**Target minimum direct gap of ZrHf3O8 (Amm2): scan in shear strain between [010] and [100]**

Target: minimum direct gap of ZrHf3O8 (Amm2) equal to 4.43 eV (tolerance 0.01 eV). Varied: shear strain between [010] and [100]. Method: PBE, Quantum ESPRESSO 7.5. Calculations are available only at 0, +1.12, +2.25 and +3.38 %.

The first run, at 0 %, gives 4.54 eV. Result of the first run, at an extreme setting: too high. Settings on one side are therefore excluded, and +2.25 % is run next. It gives 4.43 eV. The result matches 4.43 eV within the tolerance. The search ends after two runs.